The minimum direct gap of Li2BeSiO4 (C222_1) is to reach 5.74 eV within 0.01 eV. The biaxial strain in the (001) plane needed is found by calculations with PBEsol in VASP. Of all settings, only -1.5, -1, -0.5 and 0 % can be used for runs.

At 0 %: 5.65 eV. -1 % is tried next, as the first run, made at the outermost setting, came out too low and left settings on one side only. Result: 5.74 eV. That matches 5.74 eV within tolerance, and the search stops here, after two runs.